The aim is the biaxial strain in the (0001) plane at which BP (P6_3/mmc) has a density of 2.11 g/cm³, to within 0.01 g/cm³. Calculations use GFN1-xTB in tblite. Runs are restricted to -1.5, -0.75, 0, +0.75 and +1.5 %, and the search is confined to these settings.

The search begins at 0 %, with a result of 2.04 g/cm³. It is known that stretching a crystal usually lowers its density. Because the current value is too low, the next run used -0.75 % and obtained 2.07 g/cm³.

Drawing a straight line through the last two results puts the target near -1.75 %. The run at -1.5 %, the nearest setting, gives 2.11 g/cm³. Since the result is within the tolerance, the search ends.